The aim is to find the biaxial strain in the (001) plane for which Y2C3N6 (C2/m) has a minimum direct gap of 2.427 eV, with a tolerance of 0.010 eV. Each run is a calculation with PBEsol in Quantum ESPRESSO 7.5. Calculations are available only at the following settings: -4.5, -3, -1.5 and 0 %.

Starting at 0 %, we obtain 2.555 eV. With the first run at the edge of the range and its value too high, there is just one direction left. We continue with -3 % and obtain 2.454 eV. The last two runs, joined by a straight line, point to about -3.8 %. The nearest available setting is -4.5 %. It gives 2.385 eV. The target of 2.427 eV lies between the results for -4.5 % and -3 %, two neighbouring settings, and neither comes close enough. The best available is -3 % at 2.454 eV. Interpolating linearly between them puts the target at roughly -3.6 %.